### Finding the pressure that gives CaHfAl2O6 (Imm2) the wanted density

At which pressure does the density of CaHfAl2O6 (Imm2) come to 6.42 g/cm³, within 0.02 g/cm³? Calculations with PBEsol in GPAW answer this. The available settings are limited to 0, 3, 6, 9 and 12 GPa, and no runs are possible between or beyond them.

We start at 12 GPa, which gives 6.50 g/cm³. The value so far is too high. Since pressure raises the density, the next run moves to 6 GPa, which gives 6.33 g/cm³. From the last two runs, a linear estimate places the target near 9.2 GPa. The run at 9 GPa, the nearest available setting, gives 6.42 g/cm³. That result is close enough to 6.42 g/cm³, and the search stops.